# CoCu (P3m1): the biaxial strain in the (0001) plane that gives a chosen density

At which biaxial strain in the (0001) plane does the density of CoCu (P3m1) come to 8.768 g/cm³? The tolerance is 0.009 g/cm³. Runs are done with MEAM in LAMMPS 22 Jul 2025. The choice is limited to -1, -0.5, 0, +0.5 and +1 %. Runs at other settings are not possible.

The first run is at -0.5 %. It gives 8.855 g/cm³.

The result is too high. From physics, stretching a crystal usually lowers its density. That points to +0.5 % as the next setting. +0.5 % gives 8.762 g/cm³.

This is close enough. The search is complete after two runs.

Interpolation between the runs puts exactly 8.768 g/cm³ at about +0.435 %.